Question: at which pressure does the shortest interatomic distance of CrI3 (BiI3 type) reach 2.706 Å, within 0.002 Å? Calculations with PBE+D3(BJ) in the unnamed code answer it. Runs are available only at 0, 0.3, 0.7, 1.5, 3, 5 and 7.5 GPa.

The first run is at 3 GPa. It gives 2.675 Å. The value so far is too low. Since pressure usually brings the atoms closer together, the next setting is 1.5 GPa. It gives 2.691 Å. A straight line through the two latest runs meets the target at about 0.09 GPa. At 0 GPa, the nearest setting, the run gives 2.711 Å. By a straight line through the last two results, the target lies near 0.37 GPa. So the next run is at 0.3 GPa. It gives 2.706 Å. This is within the tolerance. The search ends.